Locating the biaxial strain in the (100) plane at which CdPb3Te4 (Imma) reaches a set density

For CdPb3Te4 (Imma), we look for the biaxial strain in the (100) plane at which the density equals 8.098 g/cm³ to within 0.020 g/cm³. Each run uses r2SCAN in VASP. Runs are possible only at -2.4, -1.6, -0.8 and 0 %, so the answer is limited to these settings.

We start at 0 % and obtain 7.745 g/cm³. Setting −1.6 % is tried next and gives 7.975 g/cm³. The choice follows from the last result being too low, since stretching a crystal usually lowers its density.

Drawing a straight line through the last two points gives about −2.46 %. The nearest setting we can use, −2.4 %, yields 8.094 g/cm³. That meets the target of 8.098 g/cm³ within the tolerance. The search ends after three runs.